Question: at which share of Cu replaced by Ag does the lattice parameter a of CuCSN (R3m) reach 3.903 Å, within 0.020 Å? We answer it with calculations using HSE06 in the unnamed plane-wave code. The available settings are 0, 33.3, 66.7 and 100 %. There are no runs at any other setting.

We start at 33.3 %. That gives 4.036 Å.

That is too high, and one run does not tell us which way to go. So a second run at 0 %: it gives 3.891 Å. That is close enough to 3.903 Å, within the tolerance, so the search ends after two runs.